The surface energy of films with (11-20) faces: a targeted search

Which of 14 films with (11-20) faces has a surface energy of 0.72 J/m², within 0.10 J/m²? The surface energy was calculated for one candidate at a time with PBEsol in VASP. For each candidate, the mean nearest-neighbour distance has already been calculated. These values are collected below.

```json
[
  {"candidate": "NiPtRu2(11-20)", "crystal structure": "P3m1", "film": "5.4 Å", "mean nearest-neighbour distance (Å)": 2.477},
  {"candidate": "GaSb(11-20)", "crystal structure": "wurtzite", "film": "8.6 Å", "mean nearest-neighbour distance (Å)": 2.626},
  {"candidate": "Cd2AsCl(11-20)", "crystal structure": "P3m1", "film": "6.7 Å", "mean nearest-neighbour distance (Å)": 2.552},
  {"candidate": "CdO(11-20)", "crystal structure": "wurtzite", "film": "5.5 Å", "mean nearest-neighbour distance (Å)": 2.129},
  {"candidate": "AlCuAg2(11-20)", "crystal structure": "P3m1", "film": "7.1 Å", "mean nearest-neighbour distance (Å)": 2.546},
  {"candidate": "CoNiPd(11-20)", "crystal structure": "P3m1", "film": "6.5 Å", "mean nearest-neighbour distance (Å)": 2.394},
  {"candidate": "HfTaC2(11-20)", "crystal structure": "R-3m", "film": "8.0 Å", "mean nearest-neighbour distance (Å)": 2.161},
  {"candidate": "SrIn2P2(11-20)", "crystal structure": "P6_3/mmc", "film": "4.1 Å", "mean nearest-neighbour distance (Å)": 2.572},
  {"candidate": "CoPd(11-20)", "crystal structure": "WC type", "film": "8.0 Å", "mean nearest-neighbour distance (Å)": 2.420},
  {"candidate": "TiWN2(11-20)", "crystal structure": "P-6m2", "film": "8.5 Å", "mean nearest-neighbour distance (Å)": 2.072},
  {"candidate": "AlGaPN(11-20)", "crystal structure": "P3m1", "film": "6.9 Å", "mean nearest-neighbour distance (Å)": 1.980},
  {"candidate": "SrCa4S5(11-20)", "crystal structure": "R-3m", "film": "4.0 Å", "mean nearest-neighbour distance (Å)": 2.651},
  {"candidate": "MgCdTe2(11-20)", "crystal structure": "R3m", "film": "6.9 Å", "mean nearest-neighbour distance (Å)": 2.754},
  {"candidate": "Pb5Se2S3(11-20)", "crystal structure": "R-3m", "film": "4.2 Å", "mean nearest-neighbour distance (Å)": 2.732}
]
```

Earlier results for films with (11-20) faces show that those with a larger mean nearest-neighbour distance mostly have a lower surface energy. This tendency guides the choice of the next candidate.

The first candidate is TiWN2(11-20), whose surface energy comes out as 3.14 J/m². To lower the result, a candidate with a larger mean nearest-neighbour distance is needed. SrIn2P2(11-20), at 2.572 Å, gives 0.66 J/m². The result falls within the tolerance, so this crystal is the one that was looked for, and the search ends after two runs.